### Locating the biaxial strain in the (001) plane that sets the volume per atom of GaAlN2 (P4/mmm)

We searched for the biaxial strain in the (001) plane at which the volume per atom of GaAlN2 (P4/mmm) equals 8.62 Å³ to within 0.03 Å³. All runs used PBEsol+D3 as implemented in SIESTA. No setting other than -2.4, -1.2, 0, +1.2 and +2.4 % is accessible to the calculations.

We started at -1.2 % and obtained 8.75 Å³. So far the result is too high. It is known that stretching a crystal usually gives it more volume. The search therefore moves to -2.4 %. There the value is 8.63 Å³. This lies within the tolerance of the target value. No further runs are needed.